## Finding the biaxial strain in the (0001) plane that gives Al2AsP (R-3m) a target Fermi velocity

At what biaxial strain in the (0001) plane does the Fermi velocity of Al2AsP (R-3m) come to 7.288 ×10⁵ m/s, within 0.040 ×10⁵ m/s? To find out, we ran revPBE calculations in GPAW 26.7.0 at several settings. Runs are only possible at the following settings: -1, 0, +1 and +2 %.

The search begins at +1 %, where the value is 6.714 ×10⁵ m/s. The value is too low, and one run cannot show which direction helps, so we add a run at -1 %, giving 7.261 ×10⁵ m/s. That is close enough to the target of 7.288 ×10⁵ m/s, and no further runs are needed.